For Bi2Sb4Te9 (single layer), we look for the share of Te replaced by Se that gives an ionisation energy of 5.43 eV within 0.02 eV, using HSE06 calculations in VASP. We take the crystal structures as relaxed with r2SCAN and do not relax them again. Runs are possible only at 0, 33.3, 88.9 and 100 %, and the search therefore stays within this set.

We start at 100 % and obtain 5.92 eV. With the first setting at the edge of the range and its value too high, the search has only one direction to go. It proceeds to 33.3 %, which gives 5.52 eV.

The direction is right and the step too small. We run next at 0 %, which yields 5.44 eV. This lies within the tolerance, and the search ends after three runs.